A search was made for the strain along [0001] under uniaxial stress that brought the volume per atom of CdSe (wurtzite) to 29.708 Å³, within 0.010 Å³, using calculations with PBE in GPAW. No settings other than -1, -0.5, 0, +0.5 and +1 % could be used for the runs.

The search began at -0.5 %, where the result was 29.526 Å³. The current value was too low, and because stretching a crystal usually gives it more volume, the search turned to the side this implied. At +0.5 % the result was 29.645 Å³. Drawing a straight line through the two most recent results gave an estimate of about +1.03 %. At +1 %, the nearest setting available, the value was 29.706 Å³. This met the target of 29.708 Å³ within the tolerance, and no further runs were made.